We want to find, among 15 crystals that contain germanium, one whose band gap is 1.019 eV to within 0.040 eV. Each candidate is calculated in turn with G0W0@PBE in VASP 6.6.1. The geometries used here come from an earlier relaxation with rVV10.

We already know the mean atomic mass of every candidate, as the table below shows.

```
candidate     structure  mean atomic mass (u)
GeSnSe2          Pmn2_1                  87.3
GeS                Pnma                  52.3
GeSnSe2          P2_1/m                  87.3
Ge2SeS           P2_1/m                  64.1
Ge2SnPbSe4           Pm                  98.4
MgGe2SnO4          P4mm                  44.0
Ge2Sn2TeSe2S         Pm                  87.5
Ge2TeSe          Pmc2_1                  88.0
GeSe               Pnma                  75.8
GeSe                R3m                  75.8
Sc2Ge2Se5         P-3m1                  70.0
Ge2TeS           P2_1/m                  76.2
GeTe                R3m                 100.1
Y2Ge2Te5          P-3m1                 106.8
GeSnSeS              Pm                  75.6
```

Earlier results for crystals that contain germanium show that those with a higher mean atomic mass mostly have a smaller band gap. This guides the choice of the next candidate.

For GeS, the first candidate, the result is 1.700 eV. Since the result is too high, we move to Ge2TeS, whose mean atomic mass of 76.2 u is higher. Its result is 0.431 eV. Joining the two most recent results by a straight line, the target should lie at a mean atomic mass of roughly 65.1 u. We therefore try Ge2SeS (64.1 u) and obtain 1.489 eV. The last two results, taken along a straight line, point to a mean atomic mass of about 69.5 u. Among those left, Sc2Ge2Se5 with 70.0 u is nearest, and it gives 1.163 eV. A linear estimate from the last two results suggests a mean atomic mass near 72.6 u. The closest remaining candidate is GeSnSeS, at 75.6 u, which yields 1.000 eV. That settles the search: this crystal is the one that was looked for.